Finding the share of Cd replaced by Zn that gives CdS (wurtzite) a chosen band gap

In this part I wanted to find out at which share of Cd replaced by Zn the band gap of CdS (wurtzite) reaches 1.78 eV, within 0.05 eV. To answer this I ran calculations with PBEsol in GPAW. The atomic positions and cell shapes come from a relaxation that I had done before with PBE. Runs were possible only at 0, 16.7, 66.7, 83.3 and 100 %, so I had to choose from these values.

My first run, at 0 %, gave 0.95 eV. I began with the extreme setting, but the value it gave was too low. All remaining settings lay on one side of it. With 66.7 % I obtained 1.51 eV. From a linear estimate based on the last two runs, the target should be at about 99 %. I ran the closest available setting, 100 %, and got 1.93 eV. The straight line through the two most recent points meets the target at about 88 %, so I chose 83.3 % as the nearest possible setting. This gave 1.69 eV. My search ended without a suitable setting. The target of 1.78 eV falls between the results of 83.3 % and 100 %, and since these are neighbours, there is nothing in between to try. The closest result is 1.69 eV, for 83.3 %. Interpolating linearly, I would expect the target at about 90 %.

I have collected every run in the following table, keeping the order in which they were done.

| share replaced (%) | band gap (eV) |
|---|---|
| 0 | 0.95 |
| 66.7 | 1.51 |
| 100 | 1.93 |
| 83.3 | 1.69 |